Runs with r2SCAN+rVV10 in the unnamed plane-wave code are made on 12 films with (100) faces that contain oxygen, one candidate at a time, to find one with a band gap of 4.5 eV to within 0.2 eV. From earlier work, the mean nearest-neighbour distance of each candidate is as follows.

| candidate | crystal structure | film | mean nearest-neighbour distance (Å) |
|---|---|---|---|
| Ca4As2O(100) | I4/mmm | 6.7 Å | 2.555 |
| Ca4P2O(100) | I4/mmm | 11.3 Å | 2.504 |
| BeO(100) | P4_2/mnm | 11.5 Å | 1.578 |
| Ru3W3S2O10(100) | – | 10 Å, S at the surface | 1.969 |
| RuWO4(100) | – | 10 Å, O at the surface | 1.915 |
| Bi2SO2(100) | Pnnm | 7.6 Å | 2.273 |
| ThHfSi2O8(100) | I-4m2 | 6.9 Å | 1.726 |
| Ru3W3Se2O10(100) | – | 10 Å, Se at the surface | 1.986 |
| WO3(100) | P4/ncc | 5.2 Å | 1.754 |
| IrO2(100) | rutile | 11.3 Å | 1.944 |
| HfTiO4(100) | C2/m | 10.3 Å | 1.936 |
| Sr2Ca2BiSbO(100) | I4mm | 9.5 Å | 2.723 |

As a guide: in earlier results for films with (100) faces that contain oxygen, a larger mean nearest-neighbour distance usually came with a smaller band gap.

Starting with BeO(100): 6.4 eV.

As the result is above the target, the next candidate should have a larger mean nearest-neighbour distance. HfTiO4(100), at 1.936 Å, comes out at 2.7 eV.

A straight line through the last two results puts the target at a mean nearest-neighbour distance of about 1.762 Å. Of those left, WO3(100) (1.754 Å) is nearest, and it gives 3.2 eV.

That is too low, so a crystal with a smaller mean nearest-neighbour distance is next: ThHfSi2O8(100), whose mean nearest-neighbour distance is 1.726 Å. It gives 4.6 eV.

This is the crystal we were looking for, so the search stops here.